**Finding the pressure that gives NaBr (rock salt) a desired band gap**

Calculations with r2SCAN in VASP 6.6.1 are used to determine the pressure at which NaBr (rock salt) reaches a band gap of 5.41 eV, allowing a deviation of 0.03 eV. Calculations are available only at 0, 1.5, 3 and 4.5 GPa, so the answer can be given only in terms of these settings.

The first setting tried is 0 GPa, which gives 5.03 eV.
With the first run at one end of the range producing a value that was too low, only settings lying on one side were left to examine. Of these, 3 GPa came next, and the result was 5.41 eV.
This lies within the tolerance of the target, and the search therefore ends here.